Searching crystals of space group Pmmm that contain oxygen for a given band gap

Aim: among 12 crystals of space group Pmmm that contain oxygen, find one with a band gap of 1.40 eV, within 0.09 eV. Candidates are calculated one by one with WC in SIESTA.

Each candidate has a known mean nearest-neighbour distance from earlier calculations. They are as follows.

```
candidate,mean nearest-neighbour distance (Å)
NbWO5,1.920
Zr2TiGeO8,1.972
Mg3ZnO4,2.114
Re3MoO12,1.871
BaSrTiSnO6,2.150
BaSrMnCoO5,2.069
Hf2TiGeO8,1.967
BaSrZrTiO6,2.160
SiGeSn2O8,1.924
NiCuO2,1.873
W3MoO12,1.906
ZrHfTiGeO8,1.969
```

Among crystals of space group Pmmm that contain oxygen, a larger mean nearest-neighbour distance has mostly gone with a larger band gap in earlier results. The search uses this as a guide, within crystals of space group Pmmm that contain oxygen. First candidate: Re3MoO12. It gives 0.00 eV. That is too low, so next comes a crystal with a larger mean nearest-neighbour distance: Zr2TiGeO8, at 1.972 Å. It gives 1.35 eV. Having found the crystal that meets the target, the search stops after two runs.